# Tuning the density of states near the Fermi level of Sc2Ta2GaAs (F222) by thickness of a film with (110) faces

Calculations with PBE in the unnamed plane-wave code were used to locate the thickness of a film with (110) faces at which the density of states near the Fermi level of Sc2Ta2GaAs (F222) came to 0.77 states/eV per atom, within 0.01 states/eV per atom. Only the settings 4.5, 6.8, 9.1 and 11.4 Å were available for the calculations.

At 9.1 Å, the initial run resulted in 0.62 states/eV per atom. The first value was too low. To find the direction of change, a run at 4.5 Å was added, yielding 0.88 states/eV per atom. The target lay between the results at 4.5 Å and 9.1 Å, so the next run was made at 6.8 Å, between them. It gave 0.76 states/eV per atom. This met the target of 0.77 states/eV per atom within the tolerance, completing the search after three runs.